We searched for the biaxial strain in the (0001) plane at which ScGe2SbTe5 (P3m1) had a density of 6.553 g/cm³, allowing a deviation of 0.010 g/cm³. All runs used LDA in CP2K 2026.2. We restricted ourselves to -3, -2, -1 and 0 %, because no calculations could be carried out at any other setting.

As a starting point we chose 0 %. The result was 6.304 g/cm³. We were too low at this stage. Since stretching a crystal usually lowers its density, we moved to -1 %, on the side that should correct this. That run gave 6.382 g/cm³.

We drew a straight line through the last two results. It crossed the target at about -3.2 %, so we ran the nearest available setting, -3 %, and got 6.546 g/cm³. That was close enough, and the search ended here.